## Density of Co2SiO4 (spinel) as a function of biaxial strain in the (001) plane

Goal: find the biaxial strain in the (001) plane at which the density of Co2SiO4 (spinel) reaches 5.036 g/cm³, within 0.004 g/cm³. Calculations with PET-OMat-S in UPET are used to answer this. Runs can be done at -0.5, 0, +0.5 and +1 % only.

Run 1, at 0 %, comes out at 5.066 g/cm³.

Current result is too high, and stretching a crystal usually lowers its density. That points to +0.5 %, which comes out at 5.038 g/cm³.

This meets the tolerance. Search finished.